## Search over thickness of a film with (11-20) faces for a target surface energy in CoAg (WC type)

At which thickness of a film with (11-20) faces does the surface energy of CoAg (WC type) reach 0.97 J/m², within 0.01 J/m²? Calculations with PBE in VASP answer this question. Runs are restricted to 4.1, 5.4, 6.8 and 8.1 Å, and no intermediate settings can be computed.

A first run at 8.1 Å results in 0.88 J/m². A value that is too low, from a first run at an extreme setting, leaves settings on one side only. Next in line was 6.8 Å, which gave 0.97 J/m². This lies within the tolerance, and the search ends here.